Target: a density of 4.60 g/cm³ for MgZnO2 (P-6m2), within 0.01 g/cm³, to be reached by adjusting the pressure. Runs use WC in Quantum ESPRESSO 7.5. Calculations are available at 0, 1.5, 3 and 4.5 GPa and at no other settings.

A first calculation at 0 GPa yields 4.51 g/cm³.

Next run: 3 GPa, chosen because the value is too low and pressure raises the density. It gives 4.60 g/cm³.

This is within the tolerance, so the search ends.